The question now is at which share of Sc replaced by In the heat capacity at 300 K of ScN (rock salt) reaches 19.92 J/(K·mol of atoms), to within 0.10 J/(K·mol of atoms). I answer it with PET-OMAD-S calculations in UPET 0.3.1. My calculations are limited to the following settings: 0, 25, 50, 75 and 100 %.

My first calculation is at 100 %. It gives 21.86 J/(K·mol of atoms). My first run used a setting at one end of the range, and the value came out too high. That leaves settings on one side only, so I try 75 % next, which gives 21.19 J/(K·mol of atoms). Drawing a straight line through the last two results, I expect the target near 28 %. I take the closest available setting, 25 %, and get 19.95 J/(K·mol of atoms). That is within the tolerance, so I stop here.